# A step-by-step screen of crystals that contain oxygen for a wanted elastic constant C44

Here we search among 12 crystals that contain oxygen for a crystal with an elastic constant C44 of 73 GPa, give or take 2 GPa. Each candidate is calculated separately with SevenNet-l3i5 in SevenNet 0.13.0. The table below lists the formation energy of all candidates, taken from calculations done earlier.

| candidate | structure | formation energy (eV/atom) |
|---|---|---|
| LuTaSi2O8 | I-4m2 | -2.9863 |
| Sr2NbGaO6 | P4/mmm | -2.6090 |
| Ca3MgO | Pm-3m | -1.1576 |
| Na2TaNbO6 | Fm-3m | -2.5136 |
| NaNb2AgO6 | R3 | -2.0934 |
| Na2TaNbO6 | P4/m | -2.5257 |
| In2TeO2 | I4/mmm | -0.9729 |
| Mg2ZrHfO6 | P4/mmm | -2.5162 |
| SrTiO3 | R3m | -3.1452 |
| Ca3ZnO4 | Pm-3m | -2.4863 |
| Gd8Se3SO8 | P-3m1 | -3.0900 |
| HfNbPb2O6 | I4/m | -2.2224 |

A helpful pattern comes from earlier results for crystals that contain oxygen: when the formation energy is higher, the elastic constant C44 is mostly lower. We use this to decide where to look. For Na2TaNbO6 (Fm-3m), the first candidate, the result is 67 GPa. Since the result is too low, the next candidate should have a lower formation energy. Sr2NbGaO6, at -2.6090 eV/atom, gives 79 GPa. To bring the value down toward the target, we pick a crystal with a higher formation energy, namely Mg2ZrHfO6 with -2.5162 eV/atom. It yields 40 GPa. That falls short of the target, so we move to a lower formation energy and calculate Na2TaNbO6 (P4/m) (-2.5257 eV/atom). The result is 72 GPa. This crystal therefore meets the target of 73 GPa within the tolerance, and the search stops after four runs.